Which of 10 crystals that contain boron reaches a density of states near the Fermi level of 0.64 states/eV per atom, within 0.02 states/eV per atom? To answer this, I computed the density of states near the Fermi level of one candidate at a time with PBE+rVV10L in VASP 6.6.1. Before these calculations, I had relaxed all structures with PBE.

The mean atomic mass of each candidate is already known and is listed in the table below.

\begin{tabular}{lrr}
\hline
candidate & structure & mean atomic mass (u) \\
\hline
Ti2Pt3Ir3B2 & P4mm & 127.93 \\
MoB2 & R-3m & 39.19 \\
Fe3CoB2 & Fmm2 & 41.35 \\
YNi2B2C & I4/mmm & 39.99 \\
FeWB8 & C2/m & 32.62 \\
CrFeBP & Pmn2\_1 & 37.41 \\
MnFeB8 & C2/m & 19.73 \\
FeMoB8 & C2/m & 23.83 \\
Ni2B & I4/mcm & 42.73 \\
TiTa3B4 & Pm-3m & 79.24 \\
\hline
\end{tabular}

Within crystals that contain boron, earlier calculations show that the density of states near the Fermi level mostly rises together with the mean atomic mass, such that a higher mean atomic mass means a higher density of states near the Fermi level. The search followed this trend.

The search opened with CrFeBP, which yielded 0.60 states/eV per atom.

Since the result is below the target, the next candidate was Ni2B, with a higher mean atomic mass of 42.73 u. This gave 0.63 states/eV per atom.

At 0.63 states/eV per atom, the 0.64 states/eV per atom target is met by Ni2B. In all, the search required two runs.